At which strain along [001] under uniaxial stress does the volume per atom of Si2Sn (C2/m) reach 24.967 Å³, within 0.020 Å³? I ran PBE calculations in SIESTA 5.4.2 to find out. For this check, the available settings are -1, 0, +1 and +2 %, so the answer has to come from one of those.

At 0 % the result is 25.064 Å³. Stretching a crystal usually gives it more volume. Given that the value is too high, -1 % is the sensible next setting, and it gives 24.957 Å³. This one is inside the tolerance, and the search ends with two runs.